This section looks among 9 films that contain tellurium for one whose ionisation energy lies within 0.06 eV of 6.12 eV. Each candidate was calculated in turn with r2SCAN+D3(BJ) in VASP. Before these calculations, I relaxed the crystal structures with PBE.

I list below the band gap of the candidates, as known from earlier calculations.

| candidate | crystal structure | film | band gap (eV) |
|---|---|---|---|
| Al2TeC(11-20) | R3m | 11.0 Å | 0.9 |
| MgTe(10-10) | wurtzite | 16.0 Å | 3.0 |
| AgInTe2(100) | P-42_1m | 14.7 Å | 1.1 |
| Bi2Sb2Te3Se3(010) | Cm | 8.4 Å | 1.3 |
| Li2Te(110) | antifluorite | 11.5 Å | 3.1 |
| Ag2Te(001) | P2_1/c | 7.7 Å | 0.7 |
| TeO2(001) | P2_12_12_1 | 17.6 Å | 3.3 |
| CdHgTeSe(11-20) | – | 9 Å, Te at the surface | 1.5 |
| BiSb3Te5Se(010) | Cm | 8.5 Å | 1.0 |

Earlier results show a tendency among films that contain tellurium: a larger band gap mostly goes with a higher ionisation energy. This served as a guide for the choice.

I began with TeO2(001), which gave 7.23 eV. This is too high, so I turned to a crystal with a smaller band gap: CdHgTeSe(11-20), whose band gap is 1.5 eV. It gave 5.63 eV. This is too low, so I turned to a crystal with a larger band gap: MgTe(10-10), whose band gap is 3.0 eV. It gave 6.11 eV. This crystal is the one that was sought, and the search ended after three runs.